# Screening crystals that contain tellurium for a given value of longitudinal speed of sound

This section searches 14 crystals that contain tellurium for one whose longitudinal speed of sound is 3.65 km/s, within 0.08 km/s. Each candidate is calculated in turn with PET-OMAD-S in UPET.

The mean atomic mass of each candidate is already known and is listed below.

| candidate | structure | mean atomic mass (u) |
|---|---|---|
| AuPd2Te6 | P-31m | 130.6 |
| Cd3SnTe4 | I4/mmm | 120.8 |
| Zn2TeSe | R-3m | 84.3 |
| La3TeS2 | I4/mmm | 101.4 |
| Ge4TeS3 | R-3m | 64.3 |
| ZnBeCdTe3 | Cc | 94.9 |
| TlBiTeSe | C2/m | 155.0 |
| Pb4TeSe3 | Pm-3m | 149.2 |
| KNaHgTe2 | P-4m2 | 103.6 |
| Zn3HgTeSe2S | Pm | 89.3 |
| YTe | WC type | 108.3 |
| Li2Cu2TeSe | P4mm | 57.9 |
| Zn6TeS5 | P31m | 56.7 |
| Bi4Te3 | R-3m | 174.1 |

Since earlier results for crystals that contain tellurium show that those with a higher mean atomic mass mostly have a lower longitudinal speed of sound, the mean atomic mass of each candidate offered a guide to where its longitudinal speed of sound would lie.

Cd3SnTe4 is calculated first. Its longitudinal speed of sound is 3.34 km/s.

This is below the target, and KNaHgTe2 is chosen next for its lower mean atomic mass of 103.6 u. It yields 2.57 km/s.

The rule of thumb does not hold for KNaHgTe2, whose result moved away from the target. Other factors besides the mean atomic mass play a part, and the search goes on. With the value too low, a candidate with a lower mean atomic mass follows. Zn6TeS5, whose mean atomic mass is 56.7 u, gives 4.93 km/s.

According to a straight line through the last two results, a mean atomic mass of about 82.1 u should meet the target. The closest of the remaining crystals is Zn2TeSe, with 84.3 u, which gives 3.81 km/s.

The last two results, joined by a straight line, point to a mean atomic mass of about 88.2 u. Running Zn3HgTeSe2S (89.3 u), the nearest remaining, gives 3.75 km/s.

The result is too high. Turning to a higher mean atomic mass, the next candidate is ZnBeCdTe3 (94.9 u), which gives 3.67 km/s.

This matches the target of 3.65 km/s, so the search stops with this crystal.